Screening crystals that contain aluminium for a target band gap

One of 10 crystals that contain aluminium is wanted with a band gap of 1.98 eV, within 0.10 eV. Candidates are calculated one at a time with r2SCAN, using the unnamed code.

Earlier calculations already provide the formation energy of each candidate, listed in the table below.

```
candidate	formation energy (eV/atom)
AlIn5As2P4 (Cm)	-0.430
Al2InB3As6 (Cm)	-0.020
ScAl2BiO6 (I-42m)	-2.794
Al4CuIr (I422)	-0.445
AlCd2AgSe4 (I-42m)	-0.754
TiAl3Ni2 (P-3m1)	-0.524
AlGa2In3Sb4P2 (C2)	-0.273
AlCuPt (P3m1)	-0.370
AlGaP2S8 (C2)	-0.571
ScAlIn2O6 (P-6m2)	-2.641
```

Among crystals that contain aluminium, the formation energy and the band gap tend to move in opposite directions in earlier results, so a higher formation energy points to a smaller band gap. This helps decide where to look. To start with, TiAl3Ni2 is calculated and gives 0.00 eV. Since the value is below the target, the search moves to a crystal with a lower formation energy, namely ScAlIn2O6 (-2.641 eV/atom), which gives 2.86 eV. The value lies above the target. A higher formation energy is needed, and AlCd2AgSe4, with -0.754 eV/atom, gives 1.30 eV. The search closes here with nothing found. The results so far, read together with the rule that guided each choice, place the wanted formation energy between -2.641 eV/atom and -0.754 eV/atom. No candidate left to try lies in that range, and the closest any result came was AlCd2AgSe4's 1.30 eV.